Matching a target energy above the bulk within sheets that contain cadmium

We search 8 sheets that contain cadmium for an energy above the bulk of 0.344 J/m² within 0.004 J/m², computing one candidate at a time with PBE+D3(BJ) in GPAW.

For each candidate we already know the layer spacing from previous calculations, as the table shows.

```
candidate,form,layer spacing (Å)
Cd2AsBr,3 layers,7.1358
MgCdCl4,2 layers,5.9001
ZnCdCl4,3 layers,5.8538
CdBr2,3 layers,6.3385
TiCdCl6,2 layers,5.8564
CdPbTe2,2 layers,8.3867
CdHgPCl,2 layers,7.0336
Cd2I3Cl,2 layers,6.7956
```

Among sheets that contain cadmium, those with a larger layer spacing mostly have a higher energy above the bulk in earlier results, and this guides our choice.

The search begins with Cd2I3Cl. The calculation yields an energy above the bulk of 0.203 J/m².

The value is too low. Next is CdPbTe2, whose layer spacing of 8.3867 Å is larger, and the result is 0.346 J/m².

That matches the target of 0.344 J/m², and the search ends after two runs.